# Finding a crystal with a given maximum zone-centre phonon frequency without LO shift among crystals of space group P3m1

We had 8 crystals of space group P3m1 and wanted one with a maximum zone-centre phonon frequency without LO shift of 548.7 cm⁻¹, give or take 20.0 cm⁻¹. Each candidate took its own PET-OMAD-S calculation in UPET 0.3.1, one after the other. Earlier calculations had already given us the mean nearest-neighbour distance of all the candidates. They are listed here.

| candidate | mean nearest-neighbour distance (Å) |
|---|---|
| Al2InSbP2 | 2.468 |
| TaWMoN3 | 2.172 |
| Mg3Pb3SeS5 | 2.739 |
| Ga2InBiP2 | 2.431 |
| WSi3C4 | 1.910 |
| HfTi2SiC4 | 1.979 |
| Zn3CuAg | 2.479 |
| Sc2GaInN4 | 2.044 |

Earlier work on crystals of space group P3m1 had shown that a larger mean nearest-neighbour distance mostly meant a lower maximum zone-centre phonon frequency without LO shift, so we chose accordingly. First up was Mg3Pb3SeS5. Its maximum zone-centre phonon frequency without LO shift was 319.7 cm⁻¹. Since the result was below the target, we moved to a smaller mean nearest-neighbour distance and took Ga2InBiP2 (2.431 Å), which gave 344.2 cm⁻¹. With the result below the target, we chose TaWMoN3, which had a smaller mean nearest-neighbour distance at 2.172 Å, and got 541.5 cm⁻¹. That result met the target, and we were done after three runs.